Calculations with PBEsol, run in SIESTA 5.4.2, are used to find the share of Fe replaced by Cu that brings the net spin moment per atom of Fe6NiPt (P-6m2) to 1.52 μB, allowing 0.09 μB either way. Before any of these values were calculated, the structures were relaxed using r2SCAN. Only certain settings are open to the calculations here, namely 0, 33.3, 66.7 and 83.3 %.

The first run, at 0 %, gives 2.16 μB.
The search began at an extreme setting, and the result came out too high. That leaves settings on one side only. Trying 66.7 % next gives 0.87 μB.
Drawing a straight line through the two most recent results puts the target near 33 %. We run at 33.3 %, the closest setting on offer, and get 1.50 μB.
The result is within the tolerance, so the search finishes after three runs.